# Picking one of the crystals that contain phosphorus by its minimum direct gap

Which of 9 crystals that contain phosphorus has a minimum direct gap of 5.9 eV, within 0.1 eV? We calculate the minimum direct gap with PBEsol in SIESTA, one candidate at a time. The structures used here come from an earlier relaxation with r2SCAN. For each candidate we already know the mean atomic mass. The table lists it.

```
candidate,structure,mean atomic mass (u)
AlInSbP,R3m,73.63
Al2Ga4As3P3,P3m1,54.21
GaIn5AsP5,Pmm2,72.80
B3SbAsP,Cm,43.35
B2PN,Pmc2_1,16.65
Li3PO4,Pnma,14.47
B7Sb2As2P3,R3m,40.14
Ga2B3P2N3,Cm,27.58
GaIn3P4,Cm,67.26
```

Earlier results for crystals that contain phosphorus link the two properties the opposite way: a higher mean atomic mass mostly comes with a smaller minimum direct gap. This holds for crystals that contain phosphorus, and we use it to guide the choice.

First up is B2PN, with a minimum direct gap of 1.0 eV. This is too low, so we go to a crystal with a lower mean atomic mass. That is Li3PO4, with 14.47 u. Its result is 5.9 eV. The calculation for Li3PO4 gives 5.9 eV, which meets the target. The search took two runs.